The question is which biaxial strain in the (0001) plane brings the band gap of BN (P6_3/mmc) to 4.683 eV, within 0.020 eV. It is answered with HSE06@PBE in GPAW. The structures used here come from an earlier relaxation with r2SCAN+rVV10. Values are available at -1.5, 0, +1.5 and +3 %. Other settings have no entries.

We start at 0 %. This gives 4.814 eV. Too high. A single run gives no direction, so we try +3 %. The result is 4.582 eV.

A straight line through the last two runs reaches the target at about +1.7 %. The nearest available setting is +1.5 %. It gives 4.697 eV. This is within the tolerance. The search ends here.

The table below lists all runs described above, in the order they were made.

```json
[
  {"strain (%)": 0, "band gap (eV)": 4.814},
  {"strain (%)": 3, "band gap (eV)": 4.582},
  {"strain (%)": 1.5, "band gap (eV)": 4.697}
]
```